# Tuning the volume per atom of Al2InP3 (P3m1) through the pressure

We look for the pressure that brings the volume per atom of Al2InP3 (P3m1) to 21.99 Å³ (tolerance 0.10 Å³), calculating with PBE in VASP 6.6.1. The available settings are 0, 2, 4, 6 and 8 GPa, and no others.

The search begins at 0 GPa, with a result of 22.59 Å³. The value so far is too high. Since pressure lowers the volume per atom, the next setting to try is 4 GPa. It gives 21.52 Å³. The last two runs, joined by a straight line, point to about 2.2 GPa. So the next run is at 2 GPa, the nearest setting available, and it gives 22.02 Å³. Good enough. The search is finished.